At which share of Ti replaced by Hf does the lattice parameter b of Ti3MoN2 (Imm2) come to 8.8545 Å, within 0.0200 Å? I used PET-OMAD-S calculations in UPET to find out. Only the settings 0, 33.3, 50, 83.3 and 100 % are open to calculation here.

A first calculation at 33.3 % gives 8.5379 Å. The value is too low. With a single run the direction is not yet clear, so I tried 0 % next, which gives 8.4409 Å. Wrong direction. On the other side, at 50 %, the result is 8.7669 Å. Since the step went the right way but stopped short, I continued to 83.3 %, which gives 8.7780 Å. Not yet far enough, though in the right direction. At 100 % the result is 8.8667 Å. The result meets the target of 8.8545 Å within the tolerance, so the search ends after five runs.